Which of 10 crystals of four elements has a net spin moment per atom of 1.517 μB, within 0.030 μB? Calculations with r2SCAN in VASP 6.6.1 are run for one candidate at a time. The atomic positions and cell shapes had been optimised with PBEsol in advance. The density of states near the Fermi level of every candidate is known from earlier calculations. The following table collects these values.

| candidate | DOS within 0.2 eV of the Fermi level (states/eV per atom) |
|---|---|
| Mn3In2Ru3C2 (P-4m2) | 0.74 |
| NbFePb2O6 (P4/mmm) | 0.11 |
| Sr2ZrOsO6 (P4/mmm) | 0.16 |
| Ba2VPN4 (P4mm) | 0.18 |
| Na2Mn2AsP (P4mm) | 0.51 |
| YZnFeO4 (R3m) | 0.19 |
| CaZrRu2O6 (R32) | 0.38 |
| TbCoAgB2 (I-4m2) | 0.63 |
| TiMn2BiO6 (R3) | 0.40 |
| LaCrAsO (P4/nmm) | 0.28 |

Earlier work on crystals of four elements links the density of states near the Fermi level to the net spin moment per atom. Where the density of states near the Fermi level is higher, the net spin moment per atom is mostly larger as well. This guides the selection.

For the first candidate, NbFePb2O6, the net spin moment per atom is 0.478 μB. Since the result is too low, a candidate with a higher density of states near the Fermi level is chosen. TbCoAgB2 has a density of states near the Fermi level of 0.63 states/eV per atom and gives 1.499 μB. This crystal is therefore the one sought, and the search ends.